# The effective electron mass of Rb4CuIrC4 (P-3m1) as a function of share of Rb replaced by Cs

The question is at which share of Rb replaced by Cs the effective electron mass of Rb4CuIrC4 (P-3m1) reaches 0.391 mₑ, within 0.008 mₑ. Calculations with PBEsol in Quantum ESPRESSO 7.5 answer it. Calculations are available only at 0, 25, 50 and 75 %, so the answer must be chosen from these settings.

In the first run, at 75 %, the value obtained is 0.456 mₑ.

The opening run, at the outermost setting, returned a value that is too high. The remaining candidates all lie on one side of it, so 50 % follows, with a result of 0.388 mₑ. With this result inside the tolerance, the search stops.